It is to be determined at which biaxial strain in the (001) plane the mean nearest-neighbour distance of Ti2SiGe (P2/m) is 2.605 Å, with a tolerance of 0.002 Å. PBE calculations in CP2K are used for this. The runs are limited to -1.5, 0, +1.5 and +3 %, and no other settings can be calculated.

A first run was made at +3 %, giving 2.651 Å. The value obtained so far is too high. Since stretching a crystal usually moves its atoms apart, the next run is made with 0 %, which gives 2.619 Å. A linear estimate from the last two runs places the target near -1.3 %. The closest available setting is -1.5 %, where 2.604 Å was obtained. The result lies within the tolerance of the target, and no further runs are made. In total, three runs were required.